Here's the question. At what biaxial strain in the (010) plane does the strain normal to the plane of W3MoSe8 (Pmm2) reach -1.5 %, within 0.2 %? We answer it with CHGNet 0.3.0+D3(BJ) calculations in the chgnet package. The choices are -2, -1, +1 and +2 %. Those are the only settings we can run.

At -1 %, the result is 1.0 %. That's our starting point. The last value was too high. We know a crystal that is stretched in a plane usually gets thinner across it. That tells us the side to search. +1 % is next, and it gives -0.8 %. Draw a straight line through the last two runs. It hits the target at about +1.8 %. The nearest setting we can use is +2 %. There we get -1.5 %. Close enough to -1.5 %. We can stop.